Selecting from crystals that contain hafnium by electron–phonon coupling constant

This section searches 8 crystals that contain hafnium for an electron–phonon coupling constant of 0.9, within 0.1. Each candidate is calculated in turn with r2SCAN in the unnamed plane-wave code. The following table gives the Drude plasma energy of each candidate. The values come from earlier calculations.

```
candidate   structure  Drude plasma energy (eV)
Hf3C2N          P-3m1                       5.5
Zr2HfN3         P-3m1                       8.2
ZrHfN2           R-3m                       7.9
HfB              Cmcm                       5.1
HfTaC2           R-3m                       6.4
Hf2TaC3        I4/mmm                       5.7
HfC         rock salt                       3.7
ZrHfTa2Si2       Fmm2                       4.0
```

For crystals that contain hafnium, earlier results link Drude plasma energy and electron–phonon coupling constant. A higher value of one mostly comes with a higher value of the other. The choice of candidates follows this.

The first run is for HfTaC2. It gives 0.6. The target is higher than this. A higher Drude plasma energy is needed. Zr2HfN3, with 8.2 eV, yields 0.9. The target of 0.9 is reached within the tolerance. This crystal is the answer, found after two runs.